On the bulk modulus of crystals that contain silicon and the search for a target value

We search 15 crystals that contain silicon for a bulk modulus of 219.1 GPa, allowing a tolerance of 7.0 GPa. Each candidate is treated individually with VASP 6.6.1 at the LDA level. The following table gives the formation energy of the candidates, taken from previous calculations.

| candidate | formation energy (eV/atom) |
|---|---|
| WMo2Si6 (C222) | -0.49 |
| TiNbSi2 (Pmmm) | -0.52 |
| WMoSi4 (C2/m) | -0.51 |
| SiGeSn2O8 (Immm) | -2.25 |
| SiPbO4 (Cmmm) | -1.98 |
| RuSi (P2_13) | -0.67 |
| HfMoSi2 (Pmm2) | -0.40 |
| Si4GeSn5 (Imm2) | 0.11 |
| PtMoSi (half-Heusler) | 0.05 |
| TiCoNi2Si2 (Pmc2_1) | -0.67 |
| Mg2Si (antifluorite) | -0.18 |
| TiSiC2 (P-4m2) | -0.10 |
| Hf2SiSnO8 (I-4m2) | -3.16 |
| SiGeO4 (Cmmm) | -2.61 |
| Si5GeSn2 (Pm) | 0.13 |

The choice of the next candidate is informed by earlier results for crystals that contain silicon, in which the bulk modulus tends to be lower where the formation energy is higher.

The initial candidate, SiGeO4, returns a bulk modulus of 289.1 GPa.

The result being too high, the search proceeds to SiGeSn2O8, whose formation energy of -2.25 eV/atom is higher. It returns 242.5 GPa.

Drawing a straight line through the last two points, the target corresponds to a formation energy near -2.07 eV/atom. Of those left, SiPbO4 is closest at -1.98 eV/atom, and its result is 219.2 GPa.

This identifies the crystal sought, and no further candidates need to be examined.